This search looked for the biaxial strain in its plane at which BiSbTe3 (single layer) had a mean nearest-neighbour distance of 3.037 Å, within 0.002 Å. All runs used PET-OMAD-S+D3(BJ) in UPET. Runs were limited to -3, -1.5, 0, +1.5 and +3 %, and the answer was sought among these settings only.

A first run was made at 0 %. It gave 3.013 Å. So far the value had been too low. It is established that stretching a crystal usually moves its atoms apart, so +1.5 % was chosen for the next run, and it gave 3.024 Å. From the last two runs, a linear estimate placed the target near +3.3 %. We used the closest available setting, +3 %, and obtained 3.036 Å. This was within the tolerance, and the search ended there.